The share of Ti replaced by Ge at which TiO2 (P6_222) reaches a chosen density

The question is which share of Ti replaced by Ge gives TiO2 (P6_222) a density of 3.2 g/cm³, to within 0.1 g/cm³, and it is answered by PBE calculations in GPAW 26.7.0. Calculations are available only at 0, 33.3, 66.7 and 100 %, so the answer has to be chosen from among these settings.

We begin at 100 % and obtain 3.4 g/cm³.
We started at one end of the available settings, and the value there is too high. Only the settings on the opposite side can help, so the next run uses 66.7 % and yields 2.9 g/cm³.
No available setting meets the tolerance. The settings 66.7 % and 100 % are neighbours and their results bracket 3.2 g/cm³, but both miss it by too much. The best we can offer is 100 %, which gives 3.4 g/cm³, while linear interpolation between the two places the target at roughly 87 %.